For Si2N2O (Cmc2_1), we look for the share of Si replaced by Ge that brings the maximum zone-centre vibration frequency to 1073.58 cm⁻¹, allowing a tolerance of 1.00 cm⁻¹. Each run is a calculation with LDA in the unnamed plane-wave code. We should keep in mind that runs can only be made at the following settings: 0, 25, 50, 75 and 100 %.

A first run at 75 % yields 999.35 cm⁻¹. The result lies below the target, and one run alone does not tell us the direction. At 25 % we get 1070.32 cm⁻¹.

The last step went the right way but not far enough, so we go on to 0 %. This gives 1077.31 cm⁻¹. So the search stops short. The results for 0 % and 25 %, which are adjacent settings, bracket the target of 1073.58 cm⁻¹, but neither is close enough. Of the two, 25 % comes nearer, at 1070.32 cm⁻¹. Drawing a straight line between them, the target would be reached at about 13 %.